# Search over biaxial strain in the (001) plane for the density of NbO2 (I4_1/amd)

Calculations with PBE+D3(BJ)-ATM in the unnamed code were used to find the biaxial strain in the (001) plane at which the density of NbO2 (I4_1/amd) came to 5.947 g/cm³, to within 0.007 g/cm³. Runs were available for -1.5, -1, -0.5 and 0 %, and only for these.

Starting at −1.5 %, the calculation returned 6.002 g/cm³. −0.5 % was run next and gave 5.902 g/cm³. It lay on the side indicated by physics, since stretching a crystal usually lowers its density and the value so far had been too high.

A linear estimate from the last two runs put the target at about −0.95 %. The run was made at −1 %, the closest setting available, and gave 5.952 g/cm³. Since this met the target within the tolerance, the search was complete after three runs.